The question here is which biaxial strain in the (11-20) plane brings the density of states near the Fermi level of MnSe (NiAs type) to 0.728 states/eV per atom within 0.004 states/eV per atom, and we address it with PBEsol in VASP. Runs were possible at 0, +1.2, +2.4 and +3.6 % and at no other settings, which limits the question to these points.

The search opens with a run at 0 %, which gives 0.789 states/eV per atom. With the first run at a limit of the range and its value too high, the search could move in one direction only. It turned next to +1.2 %, and the result was 0.761 states/eV per atom. The straight line through the two latest points crosses the target at about +2.6 %, and the nearest available setting, +2.4 %, yields 0.729 states/eV per atom. This lies within the tolerance, so the search ends here.